At what pressure does the minimum direct gap of KLiBi2O6 (R32) come to 1.644 eV? A result within 0.020 eV is accepted, and each run is made with PBE0@PBE in GPAW. All structures used here had been relaxed beforehand, with PBEsol. It is assumed that runs are possible at 0, 3, 6, 9 and 12 GPa and at no other settings.

At 0 GPa, the calculation yields 1.536 eV.
At the first setting, which lies at one end of those available, the value is too low. It follows that the next candidate is 3 GPa. This run gives 1.653 eV.
This is within the tolerance, and the search is ended.
Interpolation between the calculated points places exactly 1.644 eV at roughly 2.77 GPa.